**How the band gap of Zr4Se7S (single layer) depends on biaxial strain in its plane: status of the search**

The question for Zr4Se7S (single layer) is at which biaxial strain in its plane its band gap reaches 0.563 eV, within 0.030 eV. I am answering it with WC calculations in GPAW 26.7.0 with local orbitals. The crystal structures used here had already been relaxed with PBE before I ran these calculations. Runs are possible only at -1.5, 0, +1.5 and +3 %, so the answer has to come from these settings.

My first calculation was at 0 %. The result is 0.374 eV.

The value is below the target, and with a single point I cannot tell which way to move. I tried +1.5 % next and got 0.546 eV. With that, the target of 0.563 eV is met within the tolerance, after two runs in total.